## Search over the biaxial strain in the (001) plane for a target in-plane stress of CsRbLi4Cl6 (C2/m)

The question addressed here was at which biaxial strain in the (001) plane the in-plane stress of CsRbLi4Cl6 (C2/m) would equal 0.47 GPa to within 0.05 GPa. It was answered with PBE calculations in VASP 6.6.1. The grid of settings comprised -1, -0.5, +0.5 and +1 % only.

The first run, at +0.5 %, gave 0.23 GPa.

The result was too low. It is known that more stretching needs more tensile stress. The search therefore moved to +1 %, and this run gave 0.44 GPa.

This was within the tolerance, and the search ended.